The target is a Young's modulus of 414.6 GPa, within 10.0 GPa. The candidates are 13 crystals that contain niobium. Each is calculated in turn with PET-OMat-S in UPET.

Earlier calculations give the mean nearest-neighbour distance of each candidate. The table lists these values.

```
candidate,mean nearest-neighbour distance (Å)
HfTaNb4N6 (P3m1),2.208
NbVN2 (Pmm2),2.139
TiTaNb2Rh4 (Amm2),2.672
Nb3Al (Pm-3n),2.683
Ti2NbCN2 (P3m1),2.144
Ti2NbGe6 (C222),2.669
TaNb3P2N2 (Pm),2.230
Zr4Nb2C3N3 (Pm),2.263
HfNbSi4 (Amm2),2.551
Ta3NbC4 (C2/m),2.235
Ta3Nb3P4N2 (P1),2.395
HfNb4C2N3 (R3m),2.224
Zr2Hf2NbN5 (Cm),2.239
```

We limit the rule to crystals that contain niobium. For these, earlier results show that a larger mean nearest-neighbour distance mostly means a lower Young's modulus. The next candidate is chosen accordingly. We start with Ta3Nb3P4N2. The result is 280.1 GPa. The value is too low. We choose Ti2NbCN2, whose mean nearest-neighbour distance is smaller, at 2.144 Å. It returns 377.1 GPa. Too low. The next candidate needs a smaller mean nearest-neighbour distance. We take NbVN2, at 2.139 Å. The result is 547.2 GPa. Result: no crystal found. According to the rule that guided the search, the mean nearest-neighbour distance should fall between 2.139 Å and 2.144 Å. The untried candidates all lie outside this range. The nearest value came from Ti2NbCN2, with 377.1 GPa. In total, three runs were made.